At which biaxial strain in the (110) plane does the strain normal to the plane of Ba2TiSnO6 (P4/mmm) reach 0.63 %, within 0.06 %? I answer this question with PBEsol calculations in VASP 6.6.1. I can only run the calculation at the following settings: -1, -0.5, +0.5 and +1 %.

I start with a run at +0.5 % and obtain -0.30 %.

My result is too low at this point. Since a crystal that is stretched in a plane usually gets thinner across it, the next setting should be -0.5 %. It gives 0.31 %.

From the last two runs, a straight line suggests about -1.02 %. I take -1 %, the nearest available setting, which gives 0.63 %.

That is close enough to the target of 0.63 %, and I stop after three runs.